This study searches for the thickness of a film with (11-20) faces that brings the work function of ZrNbC2 (R-3m) to 3.53 eV, to within 0.01 eV, using PBE calculations in CP2K 2026.2. Runs can be performed at 4.9, 6.5, 8.1 and 9.7 Å, and at no settings in between.

At 9.7 Å, the first calculation gives a value of 3.51 eV.

The opening run sat at one end of the available settings, and the value it produced was too low. The remaining candidates all lie on one side, so 6.5 Å comes next. Its result is 3.57 eV.

With the target enclosed by the runs at 6.5 Å and 9.7 Å, the next calculation is placed at 8.1 Å, where the result is 3.53 eV.

This is within the tolerance of the target, so the search ends here.